Let's search 11 films with (11-20) faces for one whose ionisation energy comes to 5.6 eV, within 0.1 eV, calculating one candidate at a time with PBE in GPAW 26.7.0.

The table below lists the band gap of each candidate, known from earlier calculations.

```
candidate	crystal structure	film	band gap (eV)
SiGe3Sn2(11-20)	P3m1	6.4 Å, H-capped	1.06
CaIF(11-20)	P6_3/mmc	5.5 Å	3.85
Zn2CdHgS4(11-20)	P3m1	6.0 Å	1.94
AlBN2(11-20)	R3m	7.2 Å	2.03
Zn2CdSe3(11-20)	P3m1	4.2 Å	2.16
GaInBi2(11-20)	P3m1	7.0 Å	0.36
BaCd2TeC(11-20)	P3m1	8.8 Å	0.67
MgTe(11-20)	wurtzite	11.5 Å	2.62
SiGe2Sn(11-20)	P3m1	8.3 Å, H-capped	1.23
Cd2AsBr(11-20)	P3m1	4.5 Å	1.82
MgCdTe2(11-20)	R3m	13.9 Å	1.68
```

Earlier results for films with (11-20) faces show that those with a larger band gap mostly have a higher ionisation energy, so we use that to choose.

Our first calculation is for GaInBi2(11-20), which comes to 4.5 eV. The result lies below the target. The next candidate therefore has a larger band gap, namely Cd2AsBr(11-20) at 1.82 eV, and gives 5.5 eV. So this is the crystal we were looking for.